**SnO2 (I4_1/amd): minimum direct gap as a function of biaxial strain in the (001) plane**

This entry seeks the biaxial strain in the (001) plane at which SnO2 (I4_1/amd) has a minimum direct gap of 3.597 eV. A deviation of 0.010 eV is accepted. The runs use G0W0@PBE in VASP. The crystal structures had been relaxed beforehand with PBEsol. Each run must use one of the settings -1.2, 0, +1.2 and +2.4 %.

A first calculation at 0 % yields 3.529 eV. The value is too low. One run gives no direction. The second run, at +2.4 %, yields 3.368 eV.

A straight line through the last two runs reaches the target at about -1.0 %. The nearest available setting is -1.2 %. It gives 3.602 eV. This value counts as a match for the target of 3.597 eV. The search ends here.